Target mean nearest-neighbour distance of Ba2SrPbO (P4/mmm) and the biaxial strain in the (001) plane that yields it

For Ba2SrPbO (P4/mmm), we vary the biaxial strain in the (001) plane until the mean nearest-neighbour distance matches 2.935 Å within 0.001 Å. All runs use PBE in CP2K 2026.2. The available settings are limited to 0, +1.2, +2.4 and +3.6 %.

The first run, at 0 %, gives 2.932 Å.

So far the result is too low. From physics, stretching a crystal usually moves its atoms apart. This points to +1.2 %, and the run gives 2.935 Å. This satisfies the tolerance, and the search concludes.